This experiment searches 9 crystals that contain gallium for a band gap of 1.145 eV, with a tolerance of 0.090 eV. The band gap of each candidate is obtained separately with r2SCAN in VASP. No relaxation was performed at this stage. The structures had already been relaxed with PBE.

Below is the known mean atomic mass of every candidate.

```
candidate	structure	mean atomic mass (u)
AlGaO3	R-3	28.9
Ga3In4As7	R3m	85.2
GaInBi2O6	P-6m2	69.8
AlGa4N5	Imm2	37.6
AlGaS3	R32	38.6
Ga5Sb2As3	R3m	81.7
LaScCrGa6	F-43m	72.7
Al2Ga3As4P	R3m	59.4
Ga4As3P	P-43m	66.8
```

Among crystals that contain gallium, earlier calculations indicate that a higher mean atomic mass usually goes with a smaller band gap, and the search is guided accordingly. The search starts with Ga5Sb2As3, which gives 0.000 eV. The result falls short of the target. The next candidate therefore has a lower mean atomic mass: Ga4As3P (66.8 u), which gives 0.941 eV. Linear estimate from the last two results: a mean atomic mass of about 63.6 u. The closest candidate left is Al2Ga3As4P, at 59.4 u, which gives 1.148 eV. The result matches the target of 1.145 eV, so this crystal is the one looked for, found after three runs.